Which of these 15 crystals that contain lanthanum has a band gap of 4.0 eV, within 0.2 eV? We'll check them one by one, using r2SCAN in the unnamed code.

We already know the mean nearest-neighbour distance of each candidate from earlier calculations. Here they are.

| candidate | mean nearest-neighbour distance (Å) |
|---|---|
| La2AlSi (Amm2) | 2.8969 |
| KLaHf2O6 (Pmm2) | 2.1873 |
| KLaZrTiO6 (P2/m) | 2.1213 |
| LaYSc8Ga2N12 (C2/m) | 2.2206 |
| LaBO3 (Pnma) | 1.5865 |
| La2Pt2BiSb (P-4m2) | 2.9705 |
| K2La2Si3O10 (I4/mmm) | 1.9363 |
| Ba3LaAs2 (Immm) | 3.3238 |
| La2ZnCu2Sn (Pc) | 2.6607 |
| La3SnO (Pm-3m) | 2.7398 |
| LaCuO2 (P6_3/mmc) | 1.9578 |
| LiLaIn6 (P4/mmm) | 3.1818 |
| La2CdSiO6 (R-3) | 1.9675 |
| LaScAl2O6 (P-3m1) | 1.9302 |
| La6LuSc (Pmm2) | 3.5337 |

Earlier results for crystals that contain lanthanum show a pattern. Those with a larger mean nearest-neighbour distance mostly have a smaller band gap. We use that to pick the next candidate.

Start with LaYSc8Ga2N12. It comes out at 0.3 eV.

Below target. Next is LaBO3, whose mean nearest-neighbour distance is smaller, at 1.5865 Å. We get 5.3 eV.

Linear estimate: a mean nearest-neighbour distance of about 1.7514 Å. Closest remaining: LaScAl2O6, at 1.9302 Å. Value: 4.0 eV.

This crystal fits. The search ends here.